**Exercise: screening crystals of space group P-4m2 for a chosen minimum direct gap**

Among 9 crystals of space group P-4m2, which one has a minimum direct gap of 2.095 eV, within 0.070 eV? I find out with PBE calculations in SIESTA, one crystal at a time. For each candidate, the formation energy is known from earlier work, and I collect the values in the following table.

```
candidate     formation energy (eV/atom)
ZrHf3O8                           -3.507
MgZnO2                            -2.068
RbSrInP2                          -0.529
RbMgInP2                          -0.459
ZrHf2SiO8                         -2.979
Cs2Sn2Br3Cl3                      -1.562
ScGaN2                            -1.135
ZrHf2GeO8                         -2.865
ZrHfS4                            -1.494
```

Earlier results for crystals of space group P-4m2 show that those with a higher formation energy mostly have a smaller minimum direct gap. I use this to choose the next candidate.

Starting with RbSrInP2, I find 0.574 eV.

Too low. The next candidate should have a lower formation energy, so I pick Cs2Sn2Br3Cl3 (-1.562 eV/atom), which gives 0.807 eV.

I need a higher value, so I go to a crystal with a lower formation energy. For ZrHf2SiO8, with -2.979 eV/atom, I get 1.666 eV.

The result is below the target. I therefore choose ZrHf3O8, with a lower formation energy of -3.507 eV/atom, and get 4.245 eV.

After four runs, I have not found the crystal I am looking for. The results so far and the rule that guided the search put its formation energy between -3.507 eV/atom and -2.979 eV/atom, but none of the candidates I have not yet tried falls in that range. The closest result was for ZrHf2SiO8, at 1.666 eV.